## Volume per atom of Ti3Al3Ru2 (Pmm2) as a function of strain along [100] under uniaxial stress

We want the strain along [100] under uniaxial stress at which Ti3Al3Ru2 (Pmm2) has a volume per atom of 15.118 Å³, to within 0.006 Å³. The runs below use PBE in VASP. For this question, the choice is limited to -1.6, -0.8, 0, +0.8 and +1.6 %, since those are the only settings at which runs are possible.

Run 1 is at 0 % and yields 15.058 Å³. The current value is too low, and stretching a crystal usually gives it more volume. This points to +1.6 % as the next setting. The run gives 15.115 Å³. That meets the target within the tolerance, which ends the search after two runs.